The aim is to find, among 16 crystals of 5 elements, a crystal whose effective electron mass equals 0.232 mₑ to within 0.020 mₑ. Candidates are evaluated successively by PBE calculations with VASP. Earlier calculations provide the band gap for every candidate, as summarised in the following table.

```
candidate             band gap (eV)
BaSrLi8B4O12 (Cmmm)            4.07
Mg4ZnHg3Te6Se2 (Cm)            0.62
ScAlGaBP4 (Pm)                 0.74
BaSrHfTiO6 (Pmm2)              2.49
RbLaMgMoO6 (F-43m)             1.97
Na3Ta2AgSb2O12 (R3)            2.04
MgAl2In2CdS8 (Imm2)            1.85
YScAlGaN4 (P2/m)               0.73
ZrHfSn2Pb4O12 (Amm2)           2.21
NaAlGaAgO4 (P-3m1)             0.37
YScAl2Ga4N8 (I-4m2)            1.71
Zn4Cd4TeSeS6 (Fmm2)            0.81
K8Ag2Au2Bi3Sb (Cm)             0.92
MgZn2CdSe2S2 (P-42m)           1.47
RbHg2BO3F2 (R32)               0.96
ZnAl3GaCdO8 (P-1)              1.93
```

As earlier results for crystals of 5 elements show, candidates whose band gap is larger usually have an effective electron mass that is larger as well. The search is steered by this trend. The search starts with Zn4Cd4TeSeS6, which gives 0.113 mₑ. With the result too low, MgZn2CdSe2S2 is selected for its larger band gap (1.47 eV). Its calculated value is 0.142 mₑ. The value lies below the target. The next candidate, MgAl2In2CdS8, has a larger band gap of 1.85 eV and gives 0.547 mₑ. The linear estimate based on the preceding two results gives a band gap of roughly 1.55 eV. We therefore calculate YScAl2Ga4N8 (1.71 eV), the closest remaining candidate, and obtain 0.227 mₑ. Accordingly, this is the crystal in question, and the search ends here.